**Mean nearest-neighbour distance of crystals of space group P3m1: search for a target value**

To identify a crystal with a mean nearest-neighbour distance of 1.9215 Å (tolerance 0.0300 Å) among 10 crystals of space group P3m1, candidates were calculated sequentially with PET-OMat-S+D3(BJ) in UPET. The following table lists the candidates with their mean atomic masses, which are known beforehand.

```
candidate   mean atomic mass (u)
Sn2SeS3                    68.76
Al2InP3                    43.62
GaAlN2                     31.18
Zn2CdTe2Se                 96.22
TiSn3SeS7                  58.95
Al3InN4                    31.47
MgCdSeS                    61.94
Ga3InS4                    56.53
Mg2BrCl3                   39.14
Al2Tl2Se3S                 91.46
```

In earlier results for crystals of space group P3m1, mean atomic mass and mean nearest-neighbour distance mostly increase together. Candidates are chosen accordingly.

The search starts with Mg2BrCl3, which gives 2.5374 Å.

Too high. Moving to a lower mean atomic mass, the next run is GaAlN2 (mean atomic mass 31.18 u), with a result of 1.9099 Å.

This meets the target of 1.9215 Å, so the search ends with this crystal after two runs.